The aim here is to find the pressure that gives MgSnO2 (P4mm) a mean nearest-neighbour distance of 2.013 Å, within 0.001 Å. I ran the calculations with r2SCAN+D3(BJ) in VASP. The available settings are 0, 2, 4, 6 and 8 GPa. No runs are possible between or beyond these values.

The search began at 6 GPa, with a result of 2.017 Å. The value so far is too high. Since pressure usually brings the atoms closer together, I moved to 8 GPa, which gave 2.013 Å. Since this lies within the tolerance, no further runs were needed. The search took two runs in total.